This section determines the share of Ge replaced by Si that brings the lattice parameter c of PdGe (Pnma) to 6.226 Å, to within 0.006 Å, using PBEsol as implemented in GPAW. Calculations are available only at the settings 0, 25, 50, 75 and 100 %.

The search begins at 50 %, where the result is 6.165 Å.

The value is below the target, and one result alone does not indicate the direction to go. A second run at 0 % gives 6.222 Å.

That result is within the tolerance, and the search is complete after two runs.